Locating a target maximum zone-centre phonon frequency without LO shift among crystals that contain strontium

The search concerns 15 crystals that contain strontium, of which one with a maximum zone-centre phonon frequency without LO shift of 333 cm⁻¹ (within 30 cm⁻¹) is wanted. Each maximum zone-centre phonon frequency without LO shift is calculated separately with PBE in CP2K. For each candidate, the mean nearest-neighbour distance from earlier calculations is shown in the table.

```
candidate          structure  mean nearest-neighbour distance (Å)
SrHfS3      cubic perovskite                               2.6901
Sr2NbSbO6             P4/mmm                               2.2347
Sr2VGaO6               Fm-3m                               2.0813
Sr6BiSbN2              Fm-3m                               2.8396
Sr2Br2O                 Cmmm                               2.8242
SrIn2Si2              I4/mmm                               2.8000
SrGa2Pd2              I4/mmm                               2.7329
SrZrN2                  R-3m                               2.3860
SrCaO2                 P-6m2                               2.5013
Sr2HfTiO6               I4/m                               2.1292
SrTe               rock salt                               3.3686
SrHgTe2                 R-3m                               3.1932
SrC2                  I4/mmm                               1.7667
SrHfSb2Te2              P4mm                               3.1027
SrSe               rock salt                               3.1564
```

For crystals that contain strontium, a larger mean nearest-neighbour distance has mostly been found together with a lower maximum zone-centre phonon frequency without LO shift. The next candidate is chosen on this basis.

The first candidate is Sr2HfTiO6, for which a maximum zone-centre phonon frequency without LO shift of 796 cm⁻¹ is obtained.

The value lies above the target. The next candidate, SrHfS3, has a larger mean nearest-neighbour distance (2.6901 Å) and yields 343 cm⁻¹.

This crystal is therefore the one sought, and the search is ended.